Finding the biaxial strain in the (001) plane that gives WMoSi3Ge (Pm) a chosen strain normal to the plane

The task is to find the biaxial strain in the (001) plane that brings the strain normal to the plane of WMoSi3Ge (Pm) to 0.34 %, within 0.07 %. Each run is a PET-MAD-S 1.6 calculation in UPET. Only the settings -2, -1, +1 and +2 % are open to us.

The search starts at -2 %, which gives 0.79 %.

At this point the value is too high. A known fact helps here: a crystal that is stretched in a plane usually gets thinner across it. It points the search toward +1 %. The value for +1 % is -0.29 %.

A linear estimate from the last two runs points to about -0.8 %. The closest setting we can use is -1 %. The result there is 0.37 %.

This meets the target within the tolerance. The search took three runs.